Target: a minimum direct gap of 2.81 eV for Al2SeS (R3m), within 0.01 eV, to be reached by adjusting the number of layers. Runs use r2SCAN+D3(BJ) in VASP. Before these runs, all structures were relaxed using PBE+D3(BJ). The settings open to us are limited to 1, 2, 3 and 4 layers.

Run one is at 1 layer and gives 3.07 eV.

3 layers comes next, because the first run, made at an extreme setting, gave too high a value and left settings on one side only. Result: 2.85 eV.

Not far enough yet. The next run, further along at 4 layers, gives 2.81 eV.

The search ends with this run, as the result lies within the tolerance.